The question is at which pressure the mean nearest-neighbour distance of AlGa5PN5 (P3m1) reaches 1.9494 Å, within 0.0030 Å. Calculations with PET-OMAD-S in UPET 0.3.1 answer it. Calculations are available only at 0, 4, 8 and 16 GPa, so the answer must be chosen from these settings.

The search begins at 0 GPa with a value of 1.9654 Å. It is known that pressure usually brings the atoms closer together. The present value is too high, so the search moves to 8 GPa and obtains 1.9380 Å.

The last two points, joined by a straight line, meet the target at roughly 4.7 GPa. The closest available setting is 4 GPa, with a result of 1.9512 Å. The search thus ends at 4 GPa, with 1.9512 Å after three runs.

A complete list of the runs, in the order they were made, appears in the table below.

```json
[
  {"pressure (GPa)": 0, "mean nearest-neighbour distance (Å)": 1.9654},
  {"pressure (GPa)": 8, "mean nearest-neighbour distance (Å)": 1.9380},
  {"pressure (GPa)": 4, "mean nearest-neighbour distance (Å)": 1.9512}
]
```